**Crystals that contain indium: selection by lattice thermal conductivity at 300 K**

Which of 14 crystals that contain indium has a lattice thermal conductivity at 300 K of 20 W/(m K), within 2 W/(m K)? The lattice thermal conductivity at 300 K is calculated for one candidate at a time with PBEsol in the unnamed plane-wave code. Values of the transverse speed of sound from earlier calculations are given for each candidate in the table below.

\begin{tabular}{lrr}
\hline
candidate & structure & transverse speed of sound (km/s) \\
\hline
In2SbAs & P3m1 & 1.97 \\
Al3In2As2P3 & R3m & 3.05 \\
AlGaIn2Sb4 & R3m & 2.10 \\
In6As5P & P3m1 & 2.20 \\
ScIn5N6 & P3m1 & 2.86 \\
GaIn6As7 & R3m & 2.22 \\
Ga2In5As7 & R3m & 2.28 \\
Ga3In2Sb5 & R3m & 2.10 \\
AlGaInAs3 & P3m1 & 2.67 \\
In7Sb2As4P & R3m & 2.06 \\
In2CuAsTe2 & I-4m2 & 1.94 \\
Ga2In3N5 & Imm2 & 3.21 \\
GaIn6P7 & R3m & 2.68 \\
GaIn6Sb7 & R3m & 1.94 \\
\hline
\end{tabular}

In earlier results for crystals that contain indium, those with a higher transverse speed of sound have mostly shown a higher lattice thermal conductivity at 300 K. The search makes use of this. The first candidate is Ga2In5As7, with a lattice thermal conductivity at 300 K of 13 W/(m K). With the result below the target, AlGaInAs3 follows, having a transverse speed of sound of 2.67 km/s, which is higher. Its result is 17 W/(m K). From the last two results, a linear estimate suggests a transverse speed of sound of about 2.96 km/s. The remaining candidate nearest to this is Al3In2As2P3 (3.05 km/s), giving 19 W/(m K). The result falls within the tolerance of the target, so this is the crystal being sought.